Runs with PBEsol in the unnamed code are used to find the biaxial strain in the (0001) plane at which the band gap of GaCuO2 (P6_3/mmc) equals 0.80 eV within 0.01 eV. Calculations are available only at the following settings: 0, +1, +2 and +3 %.

A first calculation at 0 % yields 0.96 eV. Starting at an extreme setting gave a value above the target. The remaining candidates therefore all lie on one side, and +2 % is tried next. The result is 0.86 eV. The last two runs, joined by a straight line, point to about +3.2 %. The run at +3 %, the nearest setting, gives 0.80 eV. Here the result meets the tolerance, and the search ends.